For ReWS4 (single layer), we searched for the share of S replaced by Se that brings the mean nearest-neighbour distance to 2.404 Å, allowing a deviation of 0.006 Å, using PET-OMat-S as implemented in UPET 0.3.1. Runs are available at 0, 25, 50, 75 and 100 % and at no other settings.

At 50 %, the starting point, the result is 2.445 Å. The result is above the target, but from one run the direction to take is unclear. A run at 100 % gives 2.533 Å. The linear estimate based on the last two runs is about 27 %. Running at 25 %, the nearest setting on offer, gives 2.424 Å. Following a straight line through the two most recent runs, we expect the target around 11 %. At 0 %, the nearest available setting, we obtain 2.406 Å. At 0 % we obtain 2.406 Å, close enough to 2.404 Å, and the search ends after four runs.